## Screening films that contain strontium for a given value of surface energy

This section searches 16 films that contain strontium for one whose surface energy is 0.859 J/m², within 0.030 J/m². Each candidate is calculated in turn with MACE-MPA-0 in MACE 0.3.16.

For each candidate, the mean nearest-neighbour distance is already known from earlier calculations and is given below.

\begin{tabular}{lrrr}
\hline
candidate & crystal structure & film & mean nearest-neighbour distance (Å) \\
\hline
SrZn2P2(11-20) & P-3m1 & 6.1 Å & 2.536 \\
SrAl4(100) & I4/mmm & 8.8 Å & 2.799 \\
Sr2CdPt2(100) & Immm & 9.1 Å & 2.847 \\
SrZrTiPbO6(100) & I-4 & 8.6 Å & 2.071 \\
Sr2ZrTiO6(100) & I4/m & 11.2 Å & 2.069 \\
SrZrGa2Ag2(100) & Imm2 & 8.6 Å & 2.744 \\
SrCO3(001) & Pnma & 4.3 Å & 1.535 \\
Sr3Hg2(100) & P4/mbm & 13.7 Å & 3.386 \\
Sr2Pb3(100) & P4/mbm & 12.6 Å & 3.269 \\
SrAlSi(11-20) & P-6m2 & 10.6 Å & 2.739 \\
Sr2RuMoO6(100) & I4/m & 8.4 Å & 2.066 \\
Sr2MnO4(001) & I4/mmm & 6.3 Å & 2.141 \\
SrCaSb(100) & I4/mmm & 4.8 Å & 3.162 \\
Sr2InSbN4(100) & C2/m & 5.8 Å & 2.308 \\
SrI2(100) & Pnma & 18.9 Å & 3.337 \\
SrCaTe2(110) & P4/mmm & 12.9 Å & 3.221 \\
\hline
\end{tabular}

Since earlier results for films that contain strontium show that those with a larger mean nearest-neighbour distance mostly have a lower surface energy, the mean nearest-neighbour distance of each candidate offered a guide to where its surface energy would lie. Starting with Sr3Hg2(100), the calculation gives 0.428 J/m². This is too low, so a crystal with a smaller mean nearest-neighbour distance is next: SrAlSi(11-20), whose mean nearest-neighbour distance is 2.739 Å. It gives 0.895 J/m². A straight line through the last two results puts the target at a mean nearest-neighbour distance of about 2.789 Å. Of the candidates left, SrAl4(100) comes nearest (2.799 Å), and it gives 0.848 J/m². With this, the search has found the crystal it was looking for after three runs.